Solving for the biaxial strain in the (11-20) plane at which MoP (WC type) reaches a target volume per atom

We seek the biaxial strain in the (11-20) plane at which MoP (WC type) has a volume per atom of 14.496 Å³, within 0.030 Å³. The calculations use PBEsol in VASP 6.6.1. Only the following settings can be computed: -2, -1, 0, +1 and +2 %.

A run at 0 % comes first. It returns 14.144 Å³. The value so far is too low. We know that stretching a crystal usually gives it more volume. The next setting is therefore +1 %. It gives 14.316 Å³. The linear estimate from the last two runs is about +2.0 %. We run the nearest setting, +2 %. The result is 14.494 Å³. This is within the tolerance. The search ends.